Screening crystals of two elements for a chosen minimum direct gap

Runs with HSE06@PBE in GPAW 26.7.0 are used to find a crystal with a minimum direct gap of 2.4 eV, within 0.2 eV. There are 10 crystals of two elements to choose from, and they are calculated one at a time. A prior relaxation with rev-vdW-DF2 provided the structures for these calculations.

The candidates and their known mean atomic mass are listed below.

| candidate | structure | mean atomic mass (u) |
|---|---|---|
| BAs | P-6m2 | 42.87 |
| BN | Fmm2 | 12.41 |
| BN | wurtzite | 12.41 |
| SnO | Cmc2_1 | 67.35 |
| HgCl2 | R-3m | 90.50 |
| ZnO | wurtzite | 40.69 |
| ClF3 | Cmc2_1 | 23.11 |
| Sb2O3 | P2_1/c | 58.30 |
| HCl | Cmc2_1 | 18.23 |
| BN | rock salt | 12.41 |

For crystals of two elements, earlier results link mean atomic mass and minimum direct gap. A higher value of one mostly comes with a lower value of the other. The choice of candidates follows this.

The first candidate is BN (rock salt). Its minimum direct gap comes out as 7.4 eV. The target is lower than this. A higher mean atomic mass is needed. Sb2O3, with 58.30 u, yields 3.4 eV. A linear estimate from the last two results gives a mean atomic mass of about 69.77 u. The closest remaining candidate is SnO, with 67.35 u. Its result is 2.4 eV. This value is close enough to the target. No further crystal is checked.